At which biaxial strain in the (001) plane does the in-plane stress of Mn3Al (I4/mmm) come to 1.4 GPa, to within 0.3 GPa? We answer this question with PBEsol calculations in CP2K 2026.2. Calculations are available only at the following settings: -2, -1, +1 and +2 %.

At −2 %, the initial run gives −3.4 GPa. As the value found so far is too low and more stretching needs more tensile stress, the search continues with +1 %. The result at this setting is 1.5 GPa.

This value is close enough to 1.4 GPa, and the search is complete after two runs. An interpolation between the runs places the exact value 1.4 GPa at roughly +0.94 %.